The band gap of crystals of space group I-4 and a search for a target value

We look for a band gap of 0.39 eV, within 0.09 eV, among 11 crystals of space group I-4. The band gap is calculated with r2SCAN+D3(BJ)-ATM in the unnamed code, one candidate at a time.

Here is the volume per atom of each candidate, as found in earlier calculations.

| candidate | volume per atom (Å³) |
|---|---|
| Ga4SbAsP2 | 22.5 |
| Mg2VGaP4 | 21.8 |
| Ag2AsPN4 | 11.8 |
| AlGaSe5 | 24.5 |
| YV2AlO8 | 10.5 |
| In5As4P | 27.6 |
| YV2GaO8 | 10.7 |
| ZnAg2SnS4 | 22.7 |
| BaLiAgGeSe4 | 25.8 |
| YV2InO8 | 11.3 |
| HfTiGe2O8 | 9.8 |

Earlier results for crystals of space group I-4 link the two properties the opposite way: a larger volume per atom mostly comes with a smaller band gap. This holds for crystals of space group I-4, and we use it to guide the choice.

First candidate: YV2InO8. Its band gap is 2.50 eV. Too high. The next candidate should have a larger volume per atom. We choose In5As4P, whose volume per atom is 27.6 Å³, and get 0.33 eV. It meets the target within the tolerance. We have found our crystal.